From a set of 10 films that contain antimony, a crystal with an ionisation energy of 4.991 eV (tolerance 0.070 eV) is sought. The calculations are carried out with PBEsol in Quantum ESPRESSO, for one candidate at a time.

The table below shows the mean nearest-neighbour distance of each candidate, as obtained in earlier calculations.

| candidate | crystal structure | film | mean nearest-neighbour distance (Å) |
|---|---|---|---|
| KHgSb(11-20) | P6_3/mmc | 9.6 Å | 2.936 |
| In5Sb2As3(11-20) | R3m | 4.4 Å | 2.635 |
| In3SbAs2(110) | – | 13 Å, Sb at the surface | 2.640 |
| GaInSb2(100) | Pmn2_1 | 8.9 Å | 2.677 |
| KSbO3(11-20) | R-3 | 8.1 Å | 2.091 |
| NaSbO3(100) | Pnma | 11.0 Å | 2.021 |
| Al2SbP(110) | – | 9 Å, P at the surface | 2.447 |
| Sb2O3(001) | Pccn | 10.8 Å | 2.015 |
| Al3Sb2As(010) | Imm2 | 12.7 Å | 2.529 |
| In5Sb3P2(100) | Imm2 | 8.9 Å | 2.616 |

Among films that contain antimony, earlier results indicate that a larger mean nearest-neighbour distance mostly goes with a lower ionisation energy. The choice of candidates follows this trend. For the first candidate, KHgSb(11-20), the calculation yields 3.931 eV. Too low. The search turns to Al2SbP(110), whose mean nearest-neighbour distance of 2.447 Å is smaller, and finds 5.128 eV. A straight line through the last two results puts the target at a mean nearest-neighbour distance of about 2.503 Å. Among the remaining candidates, Al3Sb2As(010) comes nearest, with 2.529 Å, and it gives 4.923 eV. This is close enough to the target of 4.991 eV, and the search concludes with this crystal after three runs.